Question: which of 13 crystals of space group I4/mmm has a minimum direct gap of 0.5 eV, within 0.1 eV? The minimum direct gap is calculated with r2SCAN in the unnamed plane-wave code, one candidate at a time.

Below is the formation energy for each candidate, taken from earlier calculations.

| candidate | formation energy (eV/atom) |
|---|---|
| YGaIn2N4 | -0.4446 |
| HfGe3O8 | -1.6348 |
| CaSe2 | -1.3582 |
| YIn4N5 | -0.3273 |
| Mg3In2O5F2 | -2.1474 |
| YSc2AlN4 | -1.7608 |
| Na2La2Zr3O10 | -3.3173 |
| YSc2InN4 | -1.4908 |
| Ba2HfO4 | -3.4224 |
| Sc4GaN5 | -1.7572 |
| BaCu2S2 | -1.1271 |
| YSc2GaN4 | -1.5133 |
| HfTi3O8 | -3.1890 |

Earlier results for crystals of space group I4/mmm show a trend. Those with a higher formation energy mostly have a smaller minimum direct gap. This guides the choice. For HfGe3O8, the first candidate, the calculation gives 0.2 eV. The value falls short. The choice moves to a lower formation energy: YSc2AlN4, at -1.7608 eV/atom. It gives 0.8 eV. The last result is too high. So a crystal with a higher formation energy is next: Sc4GaN5, with -1.7572 eV/atom. It gives 0.6 eV. This crystal matches the target 0.5 eV. The search stops after three runs.